Target for H2C3S2 (P2_1/c): a maximum zone-centre phonon frequency without LO shift of 3272 cm⁻¹, within 2 cm⁻¹. I vary the pressure and calculate each setting with r2SCAN+D3(BJ) in the unnamed code. Runs are possible at 0, 2, 4, 6 and 8 GPa only, so I have to work with those points.

At 0 GPa the first run gives 3225 cm⁻¹. With the first run at an end of the range and its value too low, only settings on one side remain. I tried 4 GPa and got 3255 cm⁻¹. Taking the last two points as a straight line puts the target at roughly 6.3 GPa, so I go to 6 GPa, the nearest setting. It gives 3267 cm⁻¹. Right direction, too small a step. Next run at 8 GPa: 3278 cm⁻¹. Neither 6 GPa nor 8 GPa gets within the tolerance of the target, although 3272 cm⁻¹ lies between their results and no setting lies between them. I record 6 GPa as closest, at 3267 cm⁻¹. By linear interpolation, 3272 cm⁻¹ would be reached at about 6.9 GPa.